# The volume per atom of CdGeBr2O2 (Pmm2) as a function of pressure

The question here: at what pressure does the volume per atom of CdGeBr2O2 (Pmm2) reach 17.8 Å³, within 0.1 Å³? We answer it with LDA calculations in SIESTA. Keep in mind that the runs are limited to 0, 1.5, 3 and 6 GPa.

Starting at 0 GPa, we obtain 18.1 Å³.

We are too high at the moment. Recall that pressure lowers the volume per atom. Following that, we try 1.5 GPa next, which gives 17.6 Å³. The results for the neighbouring settings 0 GPa and 1.5 GPa bracket 17.8 Å³, but both fall outside the tolerance. The nearest is 1.5 GPa, at 17.6 Å³. If we interpolate in a straight line, the target sits at about 0.9 GPa.